# Finding the share of Co replaced by Rh at which Al2CoRu (P4/mmm) reaches a target density

At which share of Co replaced by Rh does the density of Al2CoRu (P4/mmm) come to 7.848 g/cm³, within 0.050 g/cm³? This was determined from AM05 calculations in VASP. Only the settings 0, 33.3, 66.7 and 100 % are accessible in the present set of runs.

A first calculation at 0 % results in 7.236 g/cm³. 33.3 % was tried next, because the first run, made at the end of the range of settings, gave a value that was too low and left candidates on one side only. It gave 7.543 g/cm³.

A straight line through the last two runs reaches the target at about 66 %. The nearest available setting, 66.7 %, gives 7.852 g/cm³. This lies within the tolerance, and the search for 7.848 g/cm³ ended after three runs.

In the following table, the runs are collected in the order in which they were carried out.

\begin{tabular}{lr}
\hline
share replaced (\%) & density (g/cm³) \\
\hline
0 & 7.236 \\
33.3 & 7.543 \\
66.7 & 7.852 \\
\hline
\end{tabular}